The density across crystals that contain bismuth and how to locate a target value

Here we search 13 crystals that contain bismuth for a density of 5.97 g/cm³ within 0.20 g/cm³. We run r2SCAN calculations in VASP 6.6.1, one candidate after the other. Here are the candidates together with their known mean atomic mass.

| candidate | mean atomic mass (u) |
|---|---|
| BaPd2Bi2 (P4/mmm) | 153.63 |
| NbSi2BiO8 (I-4m2) | 40.50 |
| Cd4Bi6ICl (C2) | 155.49 |
| Bi2SbSe3 (P-3m1) | 129.44 |
| La3BiCl4O4 (I4mm) | 69.29 |
| ScGeBiTe4 (Cccm) | 119.57 |
| GaBiO3 (I4/mcm) | 65.34 |
| GaBi (R-3m) | 139.35 |
| RuBi2 (Pnnm) | 173.01 |
| GdPtBi (half-Heusler) | 187.10 |
| Bi2O3 (P-42_1c) | 93.19 |
| Al2GaBiO6 (R3) | 42.87 |
| K4AgAuBi2 (C2/m) | 109.90 |

We can use what is known about crystals that contain bismuth. In earlier results, those with a higher mean atomic mass mostly had a higher density, and we choose the next candidate accordingly.

Our first calculation is for GaBi, with a result of 8.76 g/cm³. To bring the result down, we pick a crystal with a lower mean atomic mass, namely La3BiCl4O4 at 69.29 u. The calculation gives 5.93 g/cm³. This crystal is the one we were looking for, since its result lies within the tolerance of the target.